# Finding the biaxial strain in the (001) plane that gives MgO2 (Pa-3) a chosen minimum direct gap

Which biaxial strain in the (001) plane gives MgO2 (Pa-3) a minimum direct gap of 4.821 eV, to within 0.004 eV? r2SCAN runs in the unnamed plane-wave code settle this. The accessible settings are limited to -4.5, -3, -1.5 and 0 %.

At −3 % the first run gives 4.884 eV.

Since the value is too high and the direction is not yet known, the next run is at −1.5 %. It gives 4.856 eV.

The last two runs give a linear estimate of about +0.4 %. At 0 %, the nearest available setting, the result is 4.819 eV.

This lies within the tolerance of the target, so no further run is needed. Total: three runs.